Tuning the minimum direct gap of TaSbO5 (Pm) through the biaxial strain in the (001) plane

For TaSbO5 (Pm), the goal is a minimum direct gap of 2.91 eV within 0.01 eV, and RPBE calculations in Quantum ESPRESSO are used to find the biaxial strain in the (001) plane that achieves it. All structures had previously been relaxed with PBEsol, a different method from the one used for the properties. Runs were possible at -4.5, -3, -1.5 and 0 % and at no other settings, which limits the question to these points.

At −3 %, the initial run gives 2.89 eV. This is too low, and a single run does not show which way to go, so a second run is made at 0 %. It gives 2.13 eV. Since the last change took the result further from the target, we try −4.5 % on the other side and obtain 2.91 eV. The value is therefore acceptable, and the search concludes after three runs in total.